## Search over strain along [100] under uniaxial stress for a target minimum direct gap in La2ScAlO6 (I4/m)

The question for this part of the work was at what strain along [100] under uniaxial stress the minimum direct gap of La2ScAlO6 (I4/m) comes to 3.43 eV, within 0.01 eV. We answered it with PBEsol calculations in Quantum ESPRESSO 7.5. The set of settings we were able to run comprises -2, -1, 0, +1 and +2 % and nothing else.

We began at 0 % and obtained 3.47 eV.

That was higher than wanted, but one run could not show which way to go, so we probed at −1 % as well and found 3.43 eV. This lies within the tolerance, so the search ended here after two runs.